Crystals of space group R3m: screening by density

Using PET-OMat-S in UPET, candidates from 8 crystals of space group R3m are calculated one after the other until one has a density within 0.10 g/cm³ of 9.91 g/cm³.

Below, each candidate with its mean atomic mass, which is known beforehand.

```
candidate    mean atomic mass (u)
GdYPt2Sb2                     147
GaIn4Sb3As2                   104
AlBSbAs                        59
Si7Ge2Sn                       46
Mn2CoAgSb2                     87
Hg6PbS7                       117
CoSnSb2                       105
Zn2Pb3Se2S3                   101
```

Guiding the choice: in earlier results for crystals of space group R3m, those with a higher mean atomic mass mostly had a higher density.

For Si7Ge2Sn, the first candidate, the calculated density is 3.42 g/cm³. The result lies below the target, so the search moves to a higher mean atomic mass. GdYPt2Sb2, at 147 u, gives 9.96 g/cm³. Close enough to 9.91 g/cm³. This crystal is the one, found after two runs.